Which of 12 crystals of space group P4/mmm has a density of 9.74 g/cm³, within 0.30 g/cm³? The density is calculated with RPBE in Quantum ESPRESSO 7.5, one candidate at a time.

The mean atomic mass of each candidate, known beforehand, is listed here.

| candidate | mean atomic mass (u) |
|---|---|
| TiAl5CoW | 53 |
| NiCu | 61 |
| HfGeN2 | 70 |
| SnPbTeSe | 133 |
| TaCu2Ru | 102 |
| Al2CuRh | 55 |
| HfTiN2 | 64 |
| TiTaAl5Co | 53 |
| TaCo2Ru | 100 |
| HfTiPb2O6 | 74 |
| TiAl5CoMo | 42 |
| ZrHfN2 | 74 |

Within crystals of space group P4/mmm, earlier results link a higher mean atomic mass to a higher density in most cases. Candidates are chosen with this in mind.

1. Candidate 1, Al2CuRh, yields 6.66 g/cm³.
2. The result falls short of the target. Moving to a higher mean atomic mass, we take ZrHfN2 (74 u), which gives 10.23 g/cm³.
3. A linear estimate from the last two results points to a mean atomic mass near 71 u. The closest remaining candidate is HfGeN2, at 70 u, with 9.50 g/cm³.

This value matches the target of 9.74 g/cm³ within the tolerance, so the search ends with this crystal.